Which of 12 crystals that contain fluorine has a density of 4.30 g/cm³, within 0.08 g/cm³? The density is calculated with LDA in CP2K 2026.2, one candidate at a time.

Known mean atomic mass of the candidates:

| candidate | mean atomic mass (u) |
|---|---|
| Cs2ClF (P4/mmm) | 80.07 |
| RbMgF3 (cubic perovskite) | 33.35 |
| NaVAgF6 (F-43m) | 32.87 |
| Al4N3F3 (C2) | 20.69 |
| AgHF2 (R-3m) | 36.72 |
| HgGeF6 (P4/mmm) | 48.40 |
| ZnF2 (rutile) | 34.46 |
| NaSbF6 (Fm-3m) | 32.34 |
| La2I3F3 (Amm2) | 89.44 |
| MgF2 (rutile) | 20.77 |
| CuAsF4 (R-3m) | 35.74 |
| Sn2BrNF4 (Pmmm) | 50.92 |

Among crystals that contain fluorine, a higher mean atomic mass has mostly gone with a higher density in earlier results. The choice follows this trend. For CuAsF4, the first candidate, the density comes out as 5.16 g/cm³. The last result is too high. A lower mean atomic mass points to Al4N3F3 (20.69 u), which gives 3.64 g/cm³. By a straight line through the two latest results, the target lies near a mean atomic mass of 27.22 u. NaSbF6, at 32.34 u, is nearest and gives 3.10 g/cm³. Contrary to the guide, NaSbF6 moves the result away from the target. Other factors besides the mean atomic mass matter here. The search continues. Since the value is too low, ZnF2 is tried next for its higher mean atomic mass of 34.46 u. It gives 5.12 g/cm³. Too high. Next comes NaVAgF6, with a lower mean atomic mass of 32.87 u. Result: 3.52 g/cm³. That is too low, so the next candidate has a higher mean atomic mass: RbMgF3, at 33.35 u. It gives 4.29 g/cm³. A match. Search finished after six runs.